**Search over biaxial strain in the (001) plane for the mean nearest-neighbour distance of Hg2SO4 (P2/c)**

Goal: find the biaxial strain in the (001) plane at which the mean nearest-neighbour distance of Hg2SO4 (P2/c) reaches 1.7067 Å, within 0.0009 Å. Calculated with rev-vdW-DF2 in VASP. Settings are limited to -1.2, 0, +1.2 and +2.4 %. Other values cannot be run.

Run 1, at 0 %, gives 1.7006 Å. Value too low at this point. Stretching a crystal usually moves its atoms apart, so we try +1.2 % next. The run gives 1.7050 Å.

Good direction. Not enough. Tried +2.4 %: 1.7095 Å. None of the settings gives a result within the tolerance. The target, 1.7067 Å, lies between the results of the neighbours +1.2 % and +2.4 %. +1.2 % is nearest, with 1.7050 Å. A straight line between them gives about +1.7 % at the target.